This section records a search for the biaxial strain in the (110) plane at which the density of Ba2YNbO6 (Fm-3m) equals 6.28 g/cm³ to within 0.01 g/cm³. All runs used PBEsol in SIESTA. My runs can be set up at -1.5, -0.75, 0, +0.75 and +1.5 % and nowhere else.

At 0 %, the first run gives 6.16 g/cm³. So far the value is too low. Since stretching a crystal usually lowers its density, I moved to −0.75 %, which gives 6.22 g/cm³.

A straight line through the last two runs reaches the target at about −1.50 %. The nearest setting available is −1.5 %, which gives 6.28 g/cm³. With this result the search is finished, after three runs in total.

The runs described above are listed below in chronological order.

```
strain (%)  density (g/cm³)
0                      6.16
−0.75                  6.22
−1.5                   6.28
```